The question is which of 10 crystals that contain phosphorus has a minimum direct gap of 1.390 eV, within 0.100 eV. The minimum direct gap is calculated for one candidate at a time with G0W0@LDA in ABINIT. Prior to these calculations, the structures were relaxed with LDA. Already available for all candidates is the mean atomic mass, as listed below.

| candidate | structure | mean atomic mass (u) |
|---|---|---|
| AlP | zinc blende | 29 |
| AlGa2P3 | P3m1 | 43 |
| InP | zinc blende | 73 |
| Al2AsP | P3m1 | 40 |
| BP | zinc blende | 21 |
| GaP | zinc blende | 50 |
| Ga2AsP | P-4m2 | 61 |
| NaMgP | P6_3mc | 26 |
| Al3AsP2 | P3m1 | 36 |
| Al2InP3 | P3m1 | 44 |

Previous calculations on crystals that contain phosphorus mostly show a smaller minimum direct gap for those with a higher mean atomic mass. The search was guided accordingly. For AlP, the first candidate, a minimum direct gap of 4.129 eV is calculated. Too high a value is found, so the search moves to a higher mean atomic mass. For InP, with 73 u, 1.386 eV is obtained. Since the result lies within the tolerance of the target, the search among the crystals is ended here, after two runs.